For MgZn3O4 (I-42m), we seek the biaxial strain in the (001) plane at which the mean nearest-neighbour distance comes to 1.975 Å within 0.001 Å, using PET-OMAD-S calculations in UPET. Calculations are available only at -1.2, 0, +1.2 and +2.4 %, so the answer must be chosen from these settings.

A first calculation at 0 % yields 1.971 Å.

Because stretching a crystal usually moves its atoms apart, a value that is too low calls for a move to +1.2 %. That setting gives 1.975 Å. The target of 1.975 Å is thereby reached within the tolerance, after two runs in total.